## Search over thickness of a film with (101) faces for a specified density of states near the Fermi level of WSi2 (I4/mmm)

This entry records a search for the thickness of a film with (101) faces at which WSi2 (I4/mmm) has a density of states near the Fermi level of 0.429 states/eV per atom, to within 0.005 states/eV per atom. All runs use AM05 in SIESTA 5.4.2. All calculations start from geometries relaxed with PBE. The accessible settings are limited to 6, 9, 12 and 14.9 Å, and the answer is therefore confined to these values.

Starting at 9 Å, the calculation yielded 0.442 states/eV per atom. As the value is too high and the direction is not yet known, a second point was calculated at 12 Å. The result was 0.429 states/eV per atom. This result falls within the accepted tolerance around the target of 0.429 states/eV per atom. No further setting was tested.